Adjusting number of layers to reach a given electron affinity in WTe2 (P6_3/mmc)

For WTe2 (P6_3/mmc), the number of layers giving an electron affinity of 3.454 eV, within 0.010 eV, is located through HSE06@PBE calculations in GPAW. Geometries come from an earlier relaxation with rev-vdW-DF2. Only the following settings are available for runs: 1, 2, 3 and 4 layers.

A first calculation at 3 layers yields 3.407 eV.

This is too low, and one run does not show which direction raises it. A second run at 2 layers gives 3.325 eV.

Reversing direction to 4 layers gives 3.450 eV.

The target is met within the tolerance, which ends the search.